### Finding the strain along [110] under uniaxial stress that gives LiAg (CsCl type) a wanted density

We want the density of LiAg (CsCl type) to come to 6.400 g/cm³, within 0.004 g/cm³, by changing the strain along [110] under uniaxial stress. Calculations with vdW-DF-C09 in SIESTA 5.4.2 show when it does. The choice is limited to -2, -1, 0, +1 and +2 %, the only settings at which runs can be made.

At 0 %, the first result is 6.374 g/cm³. Because stretching a crystal usually lowers its density, a value that is too low points to -2 %. That run gives 6.403 g/cm³. That is close enough to the target of 6.400 g/cm³, and we are done after two runs.